# A search among crystals that contain sulfur for a given formation energy

The search looks among 11 crystals that contain sulfur for one with a formation energy of -0.93 eV/atom ± 0.03 eV/atom. Candidates are calculated one by one with PBEsol in VASP 6.6.1. Known values of mean atomic mass for all candidates:

| candidate | structure | mean atomic mass (u) |
|---|---|---|
| AuBiSeS | R3m | 129.2 |
| Cd5Se4S | I-4m2 | 91.0 |
| CdCuS2 | C2/m | 60.0 |
| GeS2 | I4/mcm | 45.6 |
| Al3GaS4 | I-42m | 34.9 |
| Ag2H6SeSO10 | P1 | 24.6 |
| LiGaS2 | P3m1 | 35.2 |
| V2S5 | I4/mmm | 37.5 |
| Hg2TeS | Cm | 140.2 |
| Mn3HgTe3S | P3m1 | 97.5 |
| Si2GeSnS8 | P2 | 42.0 |

Among crystals that contain sulfur, a higher mean atomic mass has mostly gone with a higher formation energy in earlier results, and the search uses this as a guide.

1. First, Mn3HgTe3S is calculated. Its formation energy is -0.02 eV/atom.
2. The result exceeds the target. Moving to a lower mean atomic mass, we take Ag2H6SeSO10 (24.6 u), which gives -0.95 eV/atom.

This crystal meets the target of -0.93 eV/atom, and the search stops here.